For Al4Ni3Pt (Cmmm), the shear strain between [001] and [010] is varied until the mean nearest-neighbour distance is 2.4942 Å within 0.0020 Å. All runs use MACE-MPA-0 in MACE 0.3.16. The available settings are limited to 0, +1.5, +3 and +4.5 %.

Starting at 0 % gives 2.5174 Å.

The result of the first run, made at an end of the range, is too high. Only settings on one side are left, and +1.5 % comes next, giving 2.5054 Å.

A straight line through the last two runs reaches the target at about +2.9 %. The nearest available setting, +3 %, gives 2.4935 Å.

This meets the target within the tolerance. The search ends after three runs.